The question was at which shear strain between [001] and [100] the mean nearest-neighbour distance of Ba2TiSnO6 (P4mm) came to 2.1363 Å, within 0.0004 Å. This was answered by r2SCAN calculations in VASP 6.6.1. The runs were limited to 0, +1.5, +3 and +4.5 %. No other settings were possible.

A first calculation at 0 % gave 2.1423 Å. The result of the first run, made at an end of the range of settings, was too high. That left only the settings on one side. +3 % was tried next and gave 2.1366 Å. That met the target within the tolerance. The search was closed after two runs.